The question addressed here is at which biaxial strain in the (0001) plane the volume per atom of MgZnCd2S4 (P3m1) comes to 23.188 Å³ within 0.020 Å³. Calculations with PBEsol in Quantum ESPRESSO provide the answer. Calculations are available only at the settings 0, +0.5, +1 and +1.5 %.

Starting at 0 %, the calculation returns 22.775 Å³. It is known that stretching a crystal usually gives it more volume. As the result so far is too low, the search moves to +0.5 %, where the value is 22.910 Å³. Following a straight line through the two latest results leads to about +1.53 %. The nearest setting, +1.5 %, produces 23.184 Å³. The result therefore matches the target of 23.188 Å³ within the tolerance, and no further runs are needed.